### A search of crystals that contain copper for a given transverse speed of sound

Among 13 crystals that contain copper, which has a transverse speed of sound of 2.357 km/s, within 0.040 km/s? We calculate the transverse speed of sound for one candidate after another with MACE-MPA-0 in MACE.

For each candidate, the volume per atom from earlier calculations is:

| candidate | structure | volume per atom (Å³) |
|---|---|---|
| Zn2Cu4GeSnSe8 | C2 | 23.295 |
| Ce2CuO4 | I4/mmm | 13.428 |
| Sr4CoCuN4 | C2/m | 18.199 |
| CuAg2Sn | Pmn2_1 | 17.783 |
| ZrCdCu2 | Heusler | 16.580 |
| GaNi4CuSe8 | F-43m | 19.210 |
| MgCu3O4 | Pm-3m | 9.511 |
| BeCuO2 | I-42d | 8.986 |
| Cu4SiSnTe6 | Cm | 28.121 |
| CoNiCu | Cm | 11.249 |
| LiCuH2 | R-3m | 9.355 |
| Ni2CuSn | Ama2 | 13.357 |
| InCuO2 | R-3m | 14.403 |

Among crystals that contain copper, a larger volume per atom mostly goes with a lower transverse speed of sound, according to earlier results. The search uses this rule.

A first calculation, for CuAg2Sn, yields a transverse speed of sound of 1.379 km/s.

The result falls short of the target. We therefore choose BeCuO2, whose volume per atom is smaller (8.986 Å³), and obtain 3.281 km/s.

Linear estimate from the last two points: a volume per atom of about 13.260 Å³. The closest remaining candidate is Ni2CuSn, at 13.357 Å³, which gives 2.363 km/s.

This is the required crystal. The search took three runs.